Searching among crystals that contain sodium for a prescribed shear modulus

The shear modulus is to be calculated, candidate by candidate, for 9 crystals that contain sodium until one matches 16.0 GPa within 0.6 GPa. All runs use PBE in GPAW. The candidates and their mean nearest-neighbour distance, as obtained in earlier calculations, are:

| candidate | mean nearest-neighbour distance (Å) |
|---|---|
| NaGaCd2 (F-43m) | 3.0737 |
| Na4Cl3F (Pm-3m) | 2.7588 |
| RbNa3F4 (Cmmm) | 2.4307 |
| KNa3H4 (Pm-3m) | 2.5470 |
| NaF (rock salt) | 2.3475 |
| Na4Br3Cl (Pm-3m) | 2.9773 |
| NaAgS (Pnma) | 2.5808 |
| K2Na2PBr (P4mm) | 3.0296 |
| NaLiSiH6 (F-43m) | 1.7393 |

The choice of the next candidate follows a trend seen in earlier results for crystals that contain sodium: a larger mean nearest-neighbour distance mostly accompanies a lower shear modulus.

1. The search begins with NaGaCd2. Its calculated shear modulus is 6.7 GPa.
2. The value is too low. Next comes KNa3H4, with a smaller mean nearest-neighbour distance of 2.5470 Å, giving 15.7 GPa.

With the target of 16.0 GPa met, this crystal is the one sought, found after two runs.